### Searching crystals that contain gallium for a target bulk modulus

The goal is a bulk modulus of 150 GPa, within 4 GPa, among 11 crystals that contain gallium. We calculate candidates one by one with PBE in CP2K.

Previous calculations supply the volume per atom for all candidates. We list them here.

| candidate | volume per atom (Å³) |
|---|---|
| GaNi (CsCl type) | 12.50 |
| GaIn2Sb3 (P3m1) | 34.66 |
| AlGa2BP4 (P-42m) | 18.36 |
| AlGa3P4 (P-43m) | 20.95 |
| GaAlN2 (P-4m2) | 11.23 |
| GaIn2AsN2 (Imm2) | 18.36 |
| SrAl2Ga2 (P-3m1) | 24.74 |
| GaCd2Ni3 (P4/mmm) | 14.53 |
| GaIn2BiO6 (R3) | 13.32 |
| SrLi3GaTe4 (P-43m) | 31.83 |
| AlGaInSb3 (P3m1) | 32.48 |

Earlier results for crystals that contain gallium show that those with a larger volume per atom mostly have a lower bulk modulus. We use this to guide the choice.

We start with GaIn2Sb3, which gives 39 GPa.

Too low, so we pick GaCd2Ni3, with a smaller volume per atom of 14.53 Å³, and get 119 GPa.

The result is too low. Next comes GaAlN2, whose volume per atom is smaller at 11.23 Å³, and it yields 180 GPa.

From the last two points, a straight line gave about 12.85 Å³ for the volume per atom at the target. GaNi, with 12.50 Å³, was nearest among those left and gave 148 GPa.

This crystal matches the target of 150 GPa, and the search ends.